Looking for the biaxial strain in the (010) plane that gives ZnCd3Se4 (Cm) a band gap of 1.601 eV (within 0.003 eV). Using HSE06@PBE in GPAW. Crystal structures: relaxed with PBEsol first. The values here were calculated on those. The available settings are -2, -1, 0, +1 and +2 %. Nothing in between can be run.

First run at +2 %: 1.364 eV. The first run used the setting at one end of the range. Its value was too low. Only settings on one side are left, so +1 % is next. It gives 1.468 eV. By a straight line through the last two points, the target lies at about −0.3 %. The run at 0 %, the closest setting available, gives 1.562 eV. Right direction, not far enough. Next: −2 %. It gives 1.603 eV. That is within the tolerance. We stop here.